# A search over crystals that contain rhodium for a given volume per atom

Which of 10 crystals that contain rhodium has a volume per atom of 11.532 Å³, within 0.200 Å³? The volume per atom is calculated for one candidate at a time, with PBEsol in VASP.

The mean atomic mass is already known for each candidate and is listed below.

| candidate | mean atomic mass (u) |
|---|---|
| Ta3NbRh12 (Im-3m) | 116.92 |
| CoNi2Rh (Heusler) | 69.81 |
| LaRh3B2 (P6/mmm) | 78.21 |
| TiNbAl3RhRu4 (Amm2) | 72.89 |
| Rh3Ru7 (P3m1) | 101.62 |
| KRhO2 (R-3m) | 43.50 |
| Nb6PtRh (P4/mmm) | 106.93 |
| AlCo2Rh (Immm) | 61.94 |
| TiNbRh4 (F-43m) | 92.07 |
| Rh3IrSb4Se4 (R3) | 108.66 |

The choice is guided by earlier results for crystals that contain rhodium, which show that those with a higher mean atomic mass mostly have a larger volume per atom.

The search opens with TiNbRh4. Its volume per atom is 15.058 Å³.

Since the value lies above the target, CoNi2Rh follows, with its lower mean atomic mass of 69.81 u. It yields 11.482 Å³.

With this value the target of 11.532 Å³ is met within the tolerance, and this crystal is taken as the one sought.